**Screening crystals that contain nitrogen by phonon-limited resistivity at 300 K**

The target is a phonon-limited resistivity at 300 K of 18.4 μΩ cm with a tolerance of 0.5 μΩ cm, among 12 crystals that contain nitrogen. Calculations use r2SCAN in the unnamed code, one candidate at a time. Known Drude plasma energies from earlier calculations, one per candidate:

| candidate | Drude plasma energy (eV) |
|---|---|
| Sc2ZrN3 (P-3m1) | 4.9 |
| Sc2HfN3 (P-3m1) | 5.3 |
| Hf3CN2 (P-3m1) | 7.5 |
| ZrTi2N (Cmmm) | 3.5 |
| TiN (P6_3/mmc) | 5.6 |
| Zr3CN2 (P-3m1) | 7.1 |
| Ti3CN2 (P-3m1) | 6.6 |
| TiVN (P4/nmm) | 4.8 |
| TaNb2CN2 (Amm2) | 3.7 |
| TiN (NiAs type) | 4.6 |
| Nb2VCN2 (Amm2) | 3.4 |
| Sc2TiN3 (P-3m1) | 4.4 |

In earlier results on crystals that contain nitrogen, the phonon-limited resistivity at 300 K was mostly lower for those with a higher Drude plasma energy. This trend guides the choice.

1. The first candidate is Zr3CN2, with a phonon-limited resistivity at 300 K of 15.6 μΩ cm.
2. The last result is below the target, so Ti3CN2 follows, whose Drude plasma energy of 6.6 eV is lower. It yields 17.2 μΩ cm.
3. The result lies below the target. A crystal with a lower Drude plasma energy comes next, TiN (P6_3/mmc) (5.6 eV), and gives 18.7 μΩ cm.

This crystal is the one that was looked for, so the search ends after three runs.